### Crystals that contain zirconium: selection by band gap

Which of 13 crystals that contain zirconium has a band gap of 2.67 eV, within 0.10 eV? To answer this, the band gap is calculated for one candidate at a time with HSE06 in VASP 6.6.1. The crystal structures were relaxed beforehand with PBE+D3(BJ).

Listed below is the mean atomic mass of each candidate, known before the search.

| candidate | structure | mean atomic mass (u) |
|---|---|---|
| ZrHf3Te3Se5 | Pm | 117 |
| ZrHf2Se6 | C2/m | 102 |
| ZrSnTe4 | P-3m1 | 120 |
| ZrHf3Se4S4 | Pm | 89 |
| ZrHfI8 | P2 | 128 |
| ZrHf3Se3S5 | Pm | 85 |
| ZrTe2 | CdI2 type | 115 |
| ZrPtSe2S2 | P3m1 | 85 |
| Zr2BrN2Cl | R3m | 54 |
| ZrHf2Se5S | P3m1 | 97 |
| Zr4HfSe5S5 | P3m1 | 73 |
| ZrSnSeS3 | P3m1 | 64 |
| ZrHf2TiCl16 | P1 | 53 |

Among crystals that contain zirconium, a higher mean atomic mass has mostly gone with a smaller band gap in earlier results. The choice of candidate follows this.

Calculation begins with ZrHf2Se6, which gives 0.81 eV.

Because the last result is too low, ZrSnSeS3 is chosen next for its lower mean atomic mass, 64 u. It yields 1.15 eV.

The value is below the target. Moving to a lower mean atomic mass, the search turns to ZrHf2TiCl16 (53 u), which gives 3.79 eV.

A straight line through the last two results places the target at a mean atomic mass of about 58 u. Of the remaining candidates, Zr2BrN2Cl comes closest (54 u), and it gives 2.62 eV.

Since its value falls within the tolerance, this crystal is the one sought.